## How to pick, from crystals that contain tantalum, a crystal with a given volume per atom

This search asks which of 12 crystals that contain tantalum reaches a volume per atom of 12.1 Å³, with a tolerance of 0.4 Å³. The calculations use r2SCAN in VASP and treat the candidates one by one.

The table below gives the mean atomic mass of each candidate, a value we already know before the search begins.

| candidate | mean atomic mass (u) |
|---|---|
| TaVCN (P-6m2) | 64.48 |
| TaNb3As4 (Cm) | 94.92 |
| Na3Ta2NbB2O12 (Amm2) | 36.87 |
| TiTa2CrO8 (Imm2) | 49.15 |
| Lu2TaNbO8 (P2) | 62.65 |
| Ta3NbC4 (Pm-3m) | 85.47 |
| TaAgO3 (cubic perovskite) | 67.36 |
| TiTa2Cr2C5 (I4/mmm) | 57.38 |
| ScTaN2 (P6_3/mmc) | 63.48 |
| LuTaO4 (R-3m) | 69.99 |
| Ta3SiGe4 (P-43m) | 107.68 |
| ScTaInAs (Pmmn) | 103.91 |

To choose among the candidates, we rely on earlier results for crystals that contain tantalum. In those, a higher mean atomic mass has mostly been accompanied by a larger volume per atom.

Our first choice is TaVCN. Its volume per atom turns out to be 11.6 Å³. To bring the value up toward the target, we pick a crystal with a higher mean atomic mass, namely TaAgO3 with 67.36 u. It yields 12.4 Å³. This crystal therefore meets the target of 12.1 Å³ within the tolerance, and the search stops after two runs.